Which of the 8 crystals of space group Pm reaches a minimum direct gap of 0.259 eV, within 0.030 eV, follows from calculations with PBE+D3(BJ) in VASP 6.6.1, run for one candidate at a time. The following table gives the mean nearest-neighbour distance of each candidate from earlier calculations.

| candidate | mean nearest-neighbour distance (Å) |
|---|---|
| Ga8Te2Se5S | 2.47 |
| Al8Te2Se5S | 2.46 |
| Sb8Te3Se9 | 2.73 |
| Mo4TeSe6S | 2.51 |
| MgZn2Sn3O6 | 2.03 |
| W3MoTe3Se5 | 2.58 |
| Sb2As2Te5Se | 2.85 |
| In8Te2Se5S | 2.67 |

The search relies on a trend from earlier results for crystals of space group Pm: where the mean nearest-neighbour distance is larger, the minimum direct gap is mostly smaller. Starting with Ga8Te2Se5S, the search obtains 0.569 eV. That is too high, so the next candidate has a larger mean nearest-neighbour distance: In8Te2Se5S, with a mean nearest-neighbour distance of 2.67 Å. It gives 0.279 eV. This crystal is the one the search looks for, so the search stops here.